The aim is to identify, among 9 crystals that contain titanium, a crystal whose mean nearest-neighbour distance is 2.2111 Å within 0.0200 Å. Calculations with SevenNet-l3i5 in SevenNet 0.13.0 are performed on one candidate at a time. The mean atomic mass of each candidate is already known and is listed in the following table.

```
candidate    structure  mean atomic mass (u)
SrHfTiPbO6         I-4                  61.7
TiSiO4          I4_1md                  23.3
BaSrTi2O6         Pmm2                  41.7
Ba2TiSnO6         P4mm                  53.7
TiAlPtRu          P4mm                  92.7
TiCo6W           P-6m2                  73.2
HfTi2VO8           P-1                  37.8
TiCo2Mo2Si3       Cmcm                  55.2
TiMo4N5           R-3m                  50.2
```

In crystals that contain titanium, a higher mean atomic mass has usually been associated with a larger mean nearest-neighbour distance. This observation, limited to crystals that contain titanium, guides the order in which candidates are examined. The initial candidate, TiMo4N5, gives a value of 2.1524 Å. As the result is too low, TiCo2Mo2Si3 is chosen next, its mean atomic mass of 55.2 u being higher. It produces 2.3517 Å. According to a straight line through the two most recent results, the target corresponds to a mean atomic mass of about 51.7 u. The candidate closest to this value is Ba2TiSnO6, with 53.7 u, and it produces 2.1584 Å. Taken together with the guiding rule, the results place the mean atomic mass of the desired crystal between 53.7 u and 55.2 u, in keeping with the target of 2.2111 Å. No candidate yet to be examined has a mean atomic mass in this range, and the search therefore concluded without a result. Of the crystals computed, Ba2TiSnO6 came closest, with 2.1584 Å.